We wish to determine the strain along [001] under uniaxial stress that brings the mean nearest-neighbour distance of Sc5In2N7 (I4/mmm) to 2.262 Å, to within 0.001 Å. The calculations are made in UPET with PET-OMat-S. It should be kept in mind that runs are possible at -1.5, -0.75, 0, +0.75 and +1.5 % and at no other settings.

A first calculation is made at 0 %. The result is 2.253 Å. The value so far is too low. We know that stretching a crystal usually moves its atoms apart, so the next setting to try is +0.75 %. It gives 2.257 Å. If we draw a straight line through the last two runs, it meets the target at roughly +1.69 %. We therefore take the nearest available setting, +1.5 %, and obtain 2.262 Å. The result meets the target of 2.262 Å within the tolerance, and no further runs are needed.